Which of 13 crystals that contain nickel has a mean nearest-neighbour distance of 2.4323 Å, within 0.0200 Å? I calculated the mean nearest-neighbour distance for one candidate at a time, using PBEsol in VASP.

The candidates and their known mean atomic masses are as follows.

```
candidate       structure  mean atomic mass (u)
NiReGe       half-Heusler                 105.8
FeCo2NiPd4             Pm                  82.3
Cs2NiF6             Fm-3m                  48.7
NiS              P6_3/mmc                  45.4
LuNiP        half-Heusler                  88.2
NiAgSi4            P4/mmm                  46.5
Al4NiCuPt2           Cmmm                  77.5
Ti2ZnNi            P4/mmm                  55.0
CoNiSbI              P3m1                  91.6
CoNi2           CdI2 type                  58.8
NiRuSi2              P2_1                  54.0
Ti2AlNiCu12          Fmm2                  59.0
Co2NiIr             P-6m2                  92.2
```

Earlier results for crystals that contain nickel show that those with a higher mean atomic mass mostly have a larger mean nearest-neighbour distance. I used this to choose the candidates.

First candidate: Ti2AlNiCu12, giving 2.5059 Å.

Too high. I moved to a lower mean atomic mass with Cs2NiF6 (48.7 u), which gives 2.0932 Å.

A straight line through the last two results puts the target at a mean atomic mass of about 57.2 u. Of those left, CoNi2 comes nearest (58.8 u), and it gives 2.4394 Å.

This crystal is the one being sought, so the search ends after three runs.